## Finding the share of Cl replaced by Br that gives CsCl (CsCl type) a chosen entropy at 298 K

The aim is to find the share of Cl replaced by Br at which the entropy at 298 K of CsCl (CsCl type) reaches 50.9 J/(K·mol of atoms), within 0.3 J/(K·mol of atoms). Calculations with PBEsol in VASP 6.6.1 are used to answer this. At settings other than 0, 33.3, 66.7 and 100 %, no runs could be done.

At 66.7 %, the first calculation gives 55.4 J/(K·mol of atoms). This lies above the target. To find out which way to go, a second run is made at 100 %, and it gives 57.0 J/(K·mol of atoms). The value moved further from the target, so 33.3 %, on the opposite side, is tried next and gives 53.4 J/(K·mol of atoms). The direction was right, but the step was too small. A run further on, at 0 %, gives 50.9 J/(K·mol of atoms). This result, 50.9 J/(K·mol of atoms) at 0 %, lies close enough to 50.9 J/(K·mol of atoms), and the search stops here.